Which of 8 crystals of three elements has a minimum direct gap of 1.087 eV, within 0.100 eV? The minimum direct gap is calculated for one candidate at a time, with PBEsol in SIESTA 5.4.2. Before these calculations, all structures were relaxed with HSE06.

Each candidate is listed here with its mean atomic mass, which needs no new calculation.

| candidate | structure | mean atomic mass (u) |
|---|---|---|
| NbTlO4 | P2/c | 60.21 |
| Ga2B3N5 | Cm | 24.19 |
| Si2N2O | Cmc2_1 | 20.04 |
| Ca2GeO4 | I4/mmm | 30.97 |
| AlWO4 | C2/m | 45.80 |
| Ba3CdO4 | Amm2 | 73.55 |
| Li3VTe4 | P-43m | 72.77 |
| LaNbO4 | I4_1/a | 49.30 |

Earlier results indicate that, for crystals of three elements, the minimum direct gap is mostly smaller where the mean atomic mass is higher. The choice of candidates follows this pattern. The first candidate is Ca2GeO4, and its minimum direct gap comes out as 3.623 eV. The result lies above the target. The next candidate therefore has a higher mean atomic mass: NbTlO4, at 60.21 u, which gives 2.321 eV. Since the value is too high, we turn to Ba3CdO4, with a higher mean atomic mass of 73.55 u. The result is 0.164 eV. Next comes Li3VTe4, whose mean atomic mass of 72.77 u is closest to the linear estimate of 67.84 u. Its result is 1.109 eV. This is the crystal that was sought, and no further candidates need to be checked.